This search covers 8 crystals of two elements. The aim is a density of states near the Fermi level of 0.968 states/eV per atom, with a tolerance of 0.020 states/eV per atom, and the density of states near the Fermi level is computed with LDA in Quantum ESPRESSO 7.5 for one candidate at a time. The crystal structures were relaxed beforehand with PBE+D3(BJ), a different method from the one used for these values.

The mean atomic mass is already known for each candidate and is listed in the table below.

| candidate | mean atomic mass (u) |
|---|---|
| NbSe2 (R-3m) | 83.6 |
| VCl3 (R-3) | 39.3 |
| NbS2 (R-3m) | 52.3 |
| AgF2 (rutile) | 48.6 |
| ScSe (zinc blende) | 62.0 |
| WAs2 (I4/mmm) | 111.2 |
| CoS (P4/nmm) | 45.5 |
| PtS2 (P6_3/mmc) | 86.4 |

Within crystals of two elements, earlier results link a higher mean atomic mass to a lower density of states near the Fermi level in most cases. This relation shapes the choice of candidates.

For the first candidate, AgF2, the result is 0.623 states/eV per atom. The target lies higher, so we went to a crystal with a lower mean atomic mass: VCl3, at 39.3 u, which gives 0.966 states/eV per atom. The result lies close enough to 0.968 states/eV per atom, which makes this crystal the one we wanted. The search ended after two runs.